This search looked for a crystal among 8 crystals that contain sulfur with a minimum optical phonon frequency of 40.6 cm⁻¹, within 3.0 cm⁻¹. The minimum optical phonon frequency was computed one candidate at a time, with HSEsol in the unnamed code.

Before the search, the volume per atom of each candidate was collected from earlier calculations:

| candidate | structure | volume per atom (Å³) |
|---|---|---|
| LiGaSeS | I2_12_12_1 | 21.03 |
| LiAl2AgS4 | I-4 | 20.05 |
| CdSnS2 | P4/mmm | 21.49 |
| NiS | NiAs type | 12.59 |
| TaS | NiAs type | 14.81 |
| MgCdS2 | P4/mmm | 18.59 |
| NbS | NiAs type | 14.95 |
| CdPbS2 | P4/mmm | 22.68 |

Earlier results for crystals that contain sulfur showed that those with a larger volume per atom mostly had a lower minimum optical phonon frequency, and this was used to guide the choice of candidates.

First, TaS was calculated, giving a minimum optical phonon frequency of 110.3 cm⁻¹. This was too high, so a crystal with a larger volume per atom was chosen next: LiGaSeS, whose volume per atom was 21.03 Å³. It gave 88.8 cm⁻¹. To bring the value down, a candidate with a larger volume per atom was needed. The choice was CdPbS2, at 22.68 Å³, and its result was 21.6 cm⁻¹. A straight line through the last two results put the target at a volume per atom of about 22.21 Å³. Of the remaining candidates, CdSnS2 came closest, with 21.49 Å³, and it gave 41.3 cm⁻¹. The result was within the tolerance, so this crystal was the one looked for.